### Selection of a crystal from films that contain tellurium by its band gap

Among 12 films that contain tellurium, one with a band gap of 0.966 eV (within 0.090 eV) is sought. Candidates are calculated one after the other with PBE in GPAW 26.7.0.

The following table lists the previously calculated mean nearest-neighbour distance of each candidate.

| candidate | crystal structure | film | mean nearest-neighbour distance (Å) |
|---|---|---|---|
| LiGaTe2(110) | I-42d | 6.8 Å | 2.62 |
| Zn4TeSeS2(010) | Cm | 10.1 Å | 2.38 |
| CdTe(110) | zinc blende | 9.4 Å | 2.80 |
| MnTe(11-20) | NiAs type | 4.2 Å | 2.76 |
| Mg2Cd3Te4Se(010) | Cm | 4.6 Å | 2.69 |
| Mg3Cd3Te2SeS3(10-10) | P31m | 13.0 Å | 2.53 |
| ZnHg2Te3(010) | Imm2 | 6.9 Å | 2.73 |
| Ge5Te3SeS(010) | Cm | 6.2 Å | 2.57 |
| GeSnTeSe(11-20) | R3m | 4.2 Å | 2.70 |
| Nb3Te4(0001) | P6_3/m | 5.5 Å | 2.74 |
| Te5Se(100) | C2 | 11.7 Å | 2.73 |
| MgZnTe2(100) | Pmn2_1 | 4.5 Å | 2.63 |

The choice was guided by a trend seen in earlier results for films that contain tellurium: a larger mean nearest-neighbour distance mostly comes with a smaller band gap.

Nb3Te4(0001) was calculated first and gives 0.000 eV. As the result is below the target, LiGaTe2(110) was chosen next for its smaller mean nearest-neighbour distance (2.62 Å). This gives 1.804 eV. From a straight line through the two most recent results, a mean nearest-neighbour distance of about 2.68 Å is expected to meet the target. Mg2Cd3Te4Se(010), with 2.69 Å, is nearest among those left and yields 2.272 eV. Contrary to the rule of thumb, Mg2Cd3Te4Se(010) moved the result away from the target. Mean nearest-neighbour distance alone does not decide the outcome, and the search goes on. As the result is above the target, Te5Se(100) was chosen next for its larger mean nearest-neighbour distance (2.73 Å). This gives 0.552 eV. The value is too low. A candidate with a smaller mean nearest-neighbour distance, GeSnTeSe(11-20) at 2.70 Å, was calculated next and yields 0.995 eV. The result lies within tolerance, so this is the crystal being searched for.